### Search among crystals of space group R-3m for a specified band gap

Calculations with LDA in GPAW were performed for one candidate at a time, in order to identify among 10 crystals of space group R-3m one whose band gap is 2.434 eV, within 0.200 eV.

The following table gives the formation energy of the candidates, taken from earlier calculations.

```
candidate  formation energy (eV/atom)
SrMgO2                          -2.87
AlNi                            -0.43
TaWC2                           -0.27
KYO2                            -3.12
RbLuSe2                         -1.72
TaSe2                           -0.82
Mg2Cu3Ag                        -0.12
LiAlS2                          -1.39
K2BrCl                          -2.07
YTaC2                           -0.59
```

For crystals of space group R-3m, earlier results indicate that the band gap is mostly smaller where the formation energy is higher. This was taken into account when the candidates were chosen.

First, YTaC2 was calculated, yielding a band gap of 0.000 eV. As the value fell short of the target, K2BrCl, whose formation energy is lower at -2.07 eV/atom, was calculated next and gave 4.483 eV. Drawing a straight line through the last two results gives a formation energy of about -1.39 eV/atom. Calculation of LiAlS2, the nearest remaining candidate at -1.39 eV/atom, yielded 2.392 eV. The result matches the target of 2.434 eV, and the search among the crystals was ended.